**Finding the pressure that gives Co5Ni2SiGe3 (P-6m2) a wanted density**

Calculations with PBEsol in VASP are used to determine the pressure at which the density of Co5Ni2SiGe3 (P-6m2) comes to 8.94 g/cm³, within a tolerance of 0.02 g/cm³. Runs can be made at 0, 3, 6, 9 and 12 GPa, but not at values in between or beyond these.

The first run, at 12 GPa, gives 9.03 g/cm³.

The result up to this point is too high. It is known that pressure raises the density, so the setting has to be shifted accordingly, and with 9 GPa the calculation gives 8.93 g/cm³. That is within the tolerance around the target of 8.94 g/cm³, which brings the search to an end.